Screening crystals of space group P-62m for a target Young's modulus

Goal: one of 8 crystals of space group P-62m with a Young's modulus of 332 GPa, within 6 GPa. Candidates are calculated singly with HSE06 in the unnamed plane-wave code.

The table gives the volume per atom of each candidate, taken from earlier calculations.

\begin{tabular}{lr}
\hline
candidate & volume per atom (Å³) \\
\hline
NbMoSi & 15.2 \\
Zr3Al3Cu2Pt & 17.0 \\
Zr3Al3Cu2Rh & 16.8 \\
TaMoSi & 15.1 \\
HfMoSi & 16.4 \\
Zr3Al3NiCu2 & 16.3 \\
Zr3Al3Cu2Pd & 16.9 \\
Ta6As5P & 16.9 \\
\hline
\end{tabular}

In earlier results for crystals of space group P-62m, the Young's modulus mostly went down when the volume per atom went up. This guides the search. The search begins with Zr3Al3NiCu2. Its Young's modulus is 194 GPa. Too low, so I move to a smaller volume per atom and pick TaMoSi (15.1 Å³). The result is 354 GPa. A straight line through the last two results puts the target at a volume per atom of about 15.3 Å³. Of the candidates left, NbMoSi comes nearest, with 15.2 Å³, and it gives 331 GPa. This is the crystal I was looking for, so the search ends here.